The task is to find the pressure at which the volume per atom of Ti3NbSi2Ge2 (Pmmm) reaches 15.481 Å³, within 0.040 Å³. This is answered by calculations with PET-OMat-S in UPET. Calculations can be carried out only at the following settings: 0, 2.5, 5 and 7.5 GPa.

Starting at 0 GPa, the calculation gives 15.798 Å³. With the value too high, the choice of the next setting follows from physics: pressure lowers the volume per atom. The run at 2.5 GPa gives 15.471 Å³. This is within the tolerance, and the search ends here.